Calculations with MACE-MPA-0 in MACE, one candidate at a time, are used to find which of 11 point defects in crystals that contain arsenic has a change in volume per atom of 0.640 %, allowing 0.090 %.

Previous calculations supply the starting point here, namely the distance to the site's neighbours of each candidate:

\begin{tabular}{lrrr}
\hline
candidate & crystal structure & defect & mean distance to neighbours (Å) \\
\hline
GaIn2AsP2 & Imm2 & Cd-doped, cell of 30 atoms & 2.634 \\
ZnSnAs2 & I-42d & Ge-doped, cell of 32 atoms & 2.554 \\
In2CdSnAs4 & I-42m & Pb-doped, cell of 32 atoms & 2.742 \\
Al2GaAs3 & C2/m & Be-doped, cell of 30 atoms & 2.513 \\
Tl2SnAs2S6 & P-3 & Cd-doped, cell of 33 atoms & 2.478 \\
Ga2AsP & R3m & C-doped, cell of 32 atoms & 2.076 \\
Sc2ZrAs2Se2 & Pmmm & S-doped, cell of 28 atoms & 2.618 \\
B3SbAs2 & Imm2 & Ge-doped, cell of 30 atoms & 2.119 \\
Al2AsP & Cm & 11.1\% Te, −3.6\% biaxial strain in the (11-20) plane & 2.650 \\
GaB5As6 & Cm & Si-doped, cell of 36 atoms & 2.095 \\
Mg2Si2AsP3 & C2 & 6.67\% S & 2.466 \\
\hline
\end{tabular}

Among point defects in crystals that contain arsenic, the distance to the site's neighbours and the change in volume per atom tend to rise together in earlier results, so a larger distance to the site's neighbours points to a larger change in volume per atom. This helps decide where to look.

For Pb-doped In2CdSnAs4, the first crystal tried, the result is 0.891 %. Since the value is above the target, the search moves to a crystal with a smaller distance to the site's neighbours, namely Al2AsP with 11.1% Te (2.650 Å), which gives 0.580 %. The result sits close enough to the target to settle the matter, and the search ends with this crystal after two runs.